The aim is to find, among 15 crystals that contain hafnium, one with a volume per atom of 15.360 Å³ (tolerance 0.200 Å³). Each candidate is calculated in turn with PBEsol in the unnamed code.

Candidates with their known mean atomic mass:

| candidate | structure | mean atomic mass (u) |
|---|---|---|
| HfTi2Nb3C6 | C2/m | 52 |
| HfNbSiC | P4/mmm | 78 |
| HfTiNb2O8 | Pmmm | 45 |
| HfTiWC | R3m | 106 |
| Hf2CrWN2 | P4mm | 103 |
| HfPd3 | R-3m | 124 |
| Hf2TiGeO8 | Pmm2 | 50 |
| Hf2NbGaO8 | I-4 | 54 |
| KEuHfNbO6 | P4/nmm | 56 |
| HfVW2Si4 | Pm | 89 |
| HfAg2PbO4 | P-3m1 | 83 |
| Hf4TiN5 | I4/mmm | 83 |
| HfMoPC | P3m1 | 79 |
| Zr2Hf2TiO10 | R-3m | 50 |
| HfSnO4 | P2_1/c | 60 |

Earlier results for crystals that contain hafnium show that those with a higher mean atomic mass mostly have a larger volume per atom. That guides the choice here. First candidate: HfSnO4, with a volume per atom of 12.360 Å³. Since the value is too low, a higher mean atomic mass is needed. Hf2CrWN2, with 103 u, gives 12.281 Å³. Hf2CrWN2 breaks the expected trend, which shows that mean atomic mass does not account for everything. Since the value is too low, a higher mean atomic mass is needed. HfPd3, with 124 u, gives 15.490 Å³. This crystal meets the target within the tolerance. Total: three runs.